Searching over the pressure for a wanted minimum direct gap in MgF2 (rutile)

The aim is to find the pressure at which MgF2 (rutile) has a minimum direct gap of 6.90 eV, to within 0.03 eV. The runs use LDA in GPAW 26.7.0. The crystal structures were relaxed beforehand with r2SCAN. The available settings are 0, 2.5, 5 and 10 GPa, and no others.

A first run at 0 GPa comes out at 6.73 eV. We started at the end of the range, and the result came out too low. That leaves settings on one side only. Next is 2.5 GPa, which gives 6.88 eV. That matches 6.90 eV within the tolerance, so no more runs are needed.